For Si5Sn (P2_1/m), find the biaxial strain in the (001) plane at which the minimum direct gap comes to 0.76 eV within 0.01 eV. Each run is a calculation with HSE03 in VASP. All structures come from an earlier relaxation with r2SCAN, a different method. Results can be obtained for -2, -1, 0, +1 and +2 %, and for no other settings.

At 0 %, the first run gives 0.72 eV.
That is too low, and one run alone does not show which way to go, so a second run is made at -1 %. It gives 0.60 eV.
The value moved away from the target. Going the other way, to +1 %, gives 0.74 eV.
Further in the same direction, at +2 %, the result is 0.76 eV.
This is within the tolerance, so the search ends here.